16 crystals of space group R-3 are candidates. Target density: 6.2 g/cm³, within 0.2 g/cm³. Each is calculated in turn with PBEsol in VASP. Each candidate with its known mean atomic mass:

```
candidate  mean atomic mass (u)
La2O3                        65
La2PtSnO6                    69
LaScB2Se6                    68
CdSnO3                       56
Mg3TeO6                      30
Lu4Ti3O12                    54
TiHgB2O6                     37
NbCo10Mo                     65
Zr3CN                        60
HfCdB2O6                     41
Ni3PtAs8                     81
Li8TiO6                      13
VInO3                        43
CdPtF6                       53
VGaO3                        34
V2InTlO6                     52
```

Earlier results for crystals of space group R-3 show that those with a higher mean atomic mass mostly have a higher density. This guides the choice.

VGaO3 first: 5.7 g/cm³. The value lies below the target, and a candidate with a higher mean atomic mass is taken: HfCdB2O6 (41 u), which gives 6.3 g/cm³. This crystal lies within tolerance of the target, and the search is complete.